This section records a search among 13 crystals of space group R-3m for one with a volume per atom of 23.5 Å³, with a tolerance of 0.7 Å³. Candidates are calculated one after another with PBEsol using VASP.

The table below gives the known mean atomic mass of each candidate.

```
candidate	mean atomic mass (u)
Mo2N	68.6
Ca2BBrN2	33.1
KMgF3	24.1
Tl	204.4
KAsH6	15.0
Cu2SiO3	33.9
MgMo	60.1
InTl	159.6
Cs	132.9
Sn3Pb5Se8	126.5
Sc	45.0
AgCl	71.7
BaSrO2	64.2
```

Among crystals of space group R-3m, a higher mean atomic mass has mostly gone with a larger volume per atom in earlier results, and the choice of candidates is guided by this.

First, Cs is calculated, giving a volume per atom of 107.3 Å³. This is too high, so the next candidate has a lower mean atomic mass: KAsH6, with 15.0 u. It gives 11.4 Å³. The last two results, taken on a straight line, point to a mean atomic mass of about 29.9 u. Of those still untried, Ca2BBrN2 (33.1 u) lies closest, and it gives 18.1 Å³. On a straight line through the two latest results, the target corresponds to a mean atomic mass of about 47.7 u. Among the remaining candidates Sc is nearest, with 45.0 u. Its value is 23.7 Å³. The search therefore ends here, after four runs, with this crystal as the answer.